This search looks for the pressure at which the mean nearest-neighbour distance of BaSrZrHfO6 (P2/m) equals 2.1740 Å within 0.0020 Å. Each run is an SCAN calculation in VASP 6.6.1. Only the following settings can be used for a run: 0, 2, 4, 6 and 8 GPa.

The run at 0 GPa comes first and gives 2.2102 Å.

At this point the result was too high. It is known that pressure usually brings the atoms closer together, so the next run used 2 GPa and gave 2.2011 Å.

From the last two runs, a linear estimate gives roughly 8.0 GPa. I use 8 GPa, as close as the settings allow, and get 2.1749 Å.

The value is within the tolerance, which completes the search in three runs.